We want the biaxial strain in the (110) plane at which the mean nearest-neighbour distance of BaSrHf2O6 (P4/mmm) reaches 2.224 Å, within 0.001 Å. PBEsol calculations in VASP 6.6.1 answer this. We restrict the search to the settings we can compute, which are 0, +0.5, +1 and +1.5 %.

At +1 % the calculation gives 2.233 Å. Here stretching a crystal usually moves its atoms apart. Our result is too high, so 0 % is the sensible next step. It yields 2.224 Å. The result is within the tolerance, so no further run is needed.